Screening crystals of three elements for a crystal with a given mean nearest-neighbour distance

Among 11 crystals of three elements, we look for one with a mean nearest-neighbour distance of 2.08 Å, to within 0.03 Å. Calculations use HSE06 in the unnamed code, one candidate per run.

The table below gives the known mean atomic mass of every candidate.

```json
[
  {"candidate": "Al8CoNi3", "structure": "Pm-3m", "mean atomic mass (u)": 38},
  {"candidate": "CaGeO3", "structure": "cubic perovskite", "mean atomic mass (u)": 32},
  {"candidate": "NbAl2W5", "structure": "P-4m2", "mean atomic mass (u)": 133},
  {"candidate": "BaGa2O4", "structure": "P6_322", "mean atomic mass (u)": 49},
  {"candidate": "TaVO5", "structure": "P-1", "mean atomic mass (u)": 45},
  {"candidate": "MgVO2", "structure": "C2/m", "mean atomic mass (u)": 27},
  {"candidate": "TaNb2In", "structure": "P2/m", "mean atomic mass (u)": 120},
  {"candidate": "MgZn2N2", "structure": "P-3m1", "mean atomic mass (u)": 37},
  {"candidate": "ZrNi6Si4", "structure": "P-6m2", "mean atomic mass (u)": 51},
  {"candidate": "Ru8SiGe7", "structure": "R3", "mean atomic mass (u)": 84},
  {"candidate": "TaWMo4", "structure": "Cmmm", "mean atomic mass (u)": 125}
]
```

The choice is guided by earlier results for crystals of three elements, where a higher mean atomic mass mostly went along with a larger mean nearest-neighbour distance.

1. The first candidate is CaGeO3, with a mean nearest-neighbour distance of 2.02 Å.
2. That's too low, so next is a crystal with a higher mean atomic mass: Al8CoNi3, at 38 u. It gives 2.42 Å.
3. The last value is too high. A lower mean atomic mass points to MgZn2N2, at 37 u, which gives 2.08 Å.

At 2.08 Å, the result for MgZn2N2 meets the target of 2.08 Å. In total we needed three runs.